This search looks for the strain along a shortest lattice vector under uniaxial stress that brings the band gap of In2SeS (single layer) to 1.415 eV, to within 0.020 eV, using PBE in GPAW. Runs are available at 0, +1.2, +2.4 and +4.8 % and at no other settings.

The first run, at 0 %, gives 1.568 eV. The search began at the edge of the range, where the result turned out too high. That narrowed the options to settings on one side only, and the following run, with +1.2 %, gives 1.489 eV. Fitting a straight line to the last two points puts the target near +2.3 %. At +2.4 %, the nearest setting available, the result is 1.408 eV. That is within the tolerance, so the search ends there, after three runs.